Finding the right isotropic strain for a target volume per atom in WSi2 (Fddd)

Using PBEsol in the unnamed plane-wave code, I looked for the isotropic strain at which the volume per atom of WSi2 (Fddd) equals 12.89 Å³ to within 0.04 Å³. Only the following settings could be computed: -1.11, -0.82, 0 and +5.28 %.

I began with +5.28 %, which gives 15.55 Å³. So far the value was too high. It is well established that a stretched lattice has more volume per atom, so the next setting to try was 0 %, and it gave 13.33 Å³.

A straight line through the last two runs reaches the target at about -1.05 %. The nearest setting available is -1.11 %, and it gives 12.89 Å³. Since this is within the tolerance, there was no need for another run.